We searched for the biaxial strain in the (001) plane that brings the volume per atom of YPt3 (Cu3Au type) to 16.825 Å³ within 0.030 Å³, calculating each setting with PBEsol in the unnamed plane-wave code. Calculations are available only at -1, 0, +1 and +2 %, so the answer is limited to these settings.

At 0 %, the starting point, the result is 16.754 Å³.

It is known that stretching a crystal usually gives it more volume. As the value so far is too low, the search turned to +2 %, where the result was 17.058 Å³.

Between 0 % and +2 % the value passes the target, so +1 % is chosen next. The result is 16.910 Å³.

No setting meets the tolerance. The target of 16.825 Å³ lies between the results at the neighbouring settings 0 % and +1 %, but neither is close enough. The nearest is 0 %, with 16.754 Å³, and a straight line between the two results reaches the target at about +0.5 %.

The table below lists all runs described above, in the order in which they were made.

| strain (%) | volume per atom (Å³) |
|---|---|
| 0 | 16.754 |
| 2 | 17.058 |
| 1 | 16.910 |